# Surface energy among films with (001) faces that contain tellurium

The target is a surface energy of 0.272 J/m², within 0.030 J/m². The candidates are 9 films with (001) faces that contain tellurium. They are calculated one after the other with PBEsol in the unnamed plane-wave code.

We start from earlier calculations of the mean nearest-neighbour distance. The table gives it for every candidate.

```
candidate     crystal structure    film  mean nearest-neighbour distance (Å)
Pb2TeSe(001)               C2/m  21.8 Å                                3.026
In2Te(001)                 C2/m  12.6 Å                                3.006
RhAsTe(001)               P2_13  12.3 Å                                2.477
GeTe(001)                P4/nmm   8.8 Å                                2.768
Y5AuTe4(001)               I4/m   6.1 Å                                2.953
YbTe(001)             rock salt   9.3 Å                                3.034
ReTeS(001)                F-43m   5.0 Å                                2.441
PbTe(001)             rock salt   9.7 Å                                3.132
FeSbTe(001)              P2_1/c  17.6 Å                                2.472
```

For films with (001) faces that contain tellurium, mean nearest-neighbour distance and surface energy mostly move in opposite directions in earlier results. A larger mean nearest-neighbour distance thus points to a lower surface energy. This rule is limited to films with (001) faces that contain tellurium.

The first candidate is ReTeS(001). Its surface energy comes out at 0.667 J/m².

This is too high. The next candidate should have a larger mean nearest-neighbour distance. Y5AuTe4(001), at 2.953 Å, gives 0.543 J/m².

Too high. Next comes PbTe(001), whose mean nearest-neighbour distance is larger at 3.132 Å. Its result is 0.268 J/m².

The result matches the target within the tolerance. The search ends with this crystal after three runs.